The search is for one of 10 sheets that contain antimony with an effective hole mass of 2.732 mₑ, give or take 0.060 mₑ. Each candidate is calculated in turn with PBE in GPAW. From previous calculations, the candidates have these values of band gap:

```
candidate       band gap (eV)
ScSbSe3                 1.154
SbI3                    2.225
YSnSbTe4                0.606
ScGeSbTe4               0.740
Bi3Sb3Se5S4             0.625
ScSnSbTe4               0.609
Bi3Sb3Se8S              0.628
MnSb2Te2Se2             0.427
Ge2SnSb6Te6Se6          0.466
BiSbI6                  2.317
```

The choice is guided by a pattern seen earlier in sheets that contain antimony. Those whose band gap is larger mostly have a larger effective hole mass. We start with Ge2SnSb6Te6Se6, which comes out at 0.575 mₑ. Since the value falls short, we look for a larger band gap and choose BiSbI6, with 2.317 eV. Its result is 2.716 mₑ. So this is the crystal we set out to find, and it took two runs to get there.